The target is a formation energy of -0.7404 eV/atom for Zn5CdTe6 (Cm), within 0.0200 eV/atom. To find the share of Zn replaced by Mg that gives it, runs with PBEsol in VASP 6.6.1 were made. For this search, the permitted settings are 0, 20, 60, 80 and 100 % and no others.

At 60 %, the first run gives -0.5916 eV/atom.

One run leaves the direction open, and the value is too high. The second run, at 100 %, gives -0.7472 eV/atom.

Since the result falls within the tolerance of the target, the search ends.

For exactly -0.7404 eV/atom, interpolation between the runs suggests a setting of about 98.3 %.